For In3P2N (Pm), I searched for the share of In replaced by Al that gives a lattice parameter a of 6.83 Å within 0.03 Å, using PBEsol in Quantum ESPRESSO 7.5. There are no runs outside 0, 33.3, 66.7, 83.3 and 100 %, so intermediate settings cannot be checked.

At 100 % the result is 6.22 Å. Too low at the extreme setting means the remaining settings are all on one side. The next run uses 83.3 % and returns 6.34 Å. A straight-line estimate through the last two runs gives about 15 %. Running the nearest setting, 0 %, yields 6.83 Å. The target was 6.83 Å, and this result is within the tolerance, which ends the search.